The task is to find which of 12 crystals of space group R-3m has a maximum zone-centre phonon frequency without LO shift of 534.8 cm⁻¹, within 20.0 cm⁻¹. The maximum zone-centre phonon frequency without LO shift is calculated for one candidate at a time, with SevenNet-l3i5 in SevenNet 0.13.0. Each candidate already has a calculated mean nearest-neighbour distance. The values are as follows.

| candidate | mean nearest-neighbour distance (Å) |
|---|---|
| BaPt4O8 | 2.135 |
| AgHF2 | 1.494 |
| Li2Pd3SO8 | 1.844 |
| Co2Ni3Si10 | 2.305 |
| InCuTe2 | 2.880 |
| Cs2Pb3Bi | 3.649 |
| LiDy4Cd2Re | 2.977 |
| Mg4Hg3O7 | 2.243 |
| Li2Pd3TeO8 | 1.992 |
| Zr2TeS3 | 2.640 |
| Li2Pd3SeO8 | 1.943 |
| ZrCr3N4 | 2.109 |

Earlier results cover crystals of space group R-3m. In them, a lower maximum zone-centre phonon frequency without LO shift usually accompanies a larger mean nearest-neighbour distance. That trend guides which candidate comes next. The opening candidate is Li2Pd3TeO8, with a result of 618.9 cm⁻¹. That is too high. The next candidate has a larger mean nearest-neighbour distance. It is BaPt4O8, with a mean nearest-neighbour distance of 2.135 Å. It gives 539.3 cm⁻¹. This is the crystal sought. The search is complete.